**LaIr3 (R-3m): the pressure needed for a target density**

Calculations with r2SCAN in VASP determine at which pressure the density of LaIr3 (R-3m) reaches 16.3 g/cm³, to within 0.1 g/cm³. Only the settings 0, 4, 8, 12 and 16 GPa can be computed.

Run one, at 0 GPa: 16.0 g/cm³. The current value is too low, and pressure raises the density. This points to 8 GPa as the next setting. It gives 16.6 g/cm³.

The linear estimate from the last two runs is about 4.0 GPa. The closest setting available is 4 GPa, which gives 16.3 g/cm³. The result lies close enough to 16.3 g/cm³, within the tolerance, and the search is complete.

All runs described above are listed below in the order they were made.

| pressure (GPa) | density (g/cm³) |
|---|---|
| 0 | 16.0 |
| 8 | 16.6 |
| 4 | 16.3 |